The strain along [110] under uniaxial stress is sought at which TiNbPb2O6 (P4/mmm) has a mean nearest-neighbour distance of 2.1532 Å (tolerance 0.0004 Å). Runs are done with MACE-MPA-0 in MACE. Runs can only be made at the following settings: -4.5, -3, -1.5 and 0 %.

At 0 %, the first calculation yields 2.1612 Å. The result so far is too high, and stretching a crystal usually moves its atoms apart. On that basis the search continues with −1.5 %, which returns 2.1593 Å. The change was in the right direction but too small, so −3 % is run next and gives 2.1569 Å. A straight line through the last two runs reaches the target at about −5.3 %. The nearest available setting, −4.5 %, gives 2.1530 Å. That meets the target of 2.1532 Å within the set tolerance, so no further runs are needed.

All runs from this section are given below in order of execution.

```
strain (%)  mean nearest-neighbour distance (Å)
0                                        2.1612
−1.5                                     2.1593
−3                                       2.1569
−4.5                                     2.1530
```